This section records a search for the biaxial strain in the (100) plane that brings the volume per atom of Ti3VO8 (C222) to 11.09 Å³, with a tolerance of 0.01 Å³. All runs use PBEsol in VASP. Calculations are available only at the following settings: -2.25, -1.5, -0.75 and 0 %.

Starting at 0 %, the result is 11.16 Å³. It is known that stretching a crystal usually gives it more volume. With the current value too high, the next run therefore uses −1.5 % and returns 11.01 Å³.

A linear estimate based on the last two runs gives about −0.70 %. Taking the nearest available setting, −0.75 %, the result is 11.09 Å³. The result agrees with the target of 11.09 Å³ within the tolerance, so the search stops here.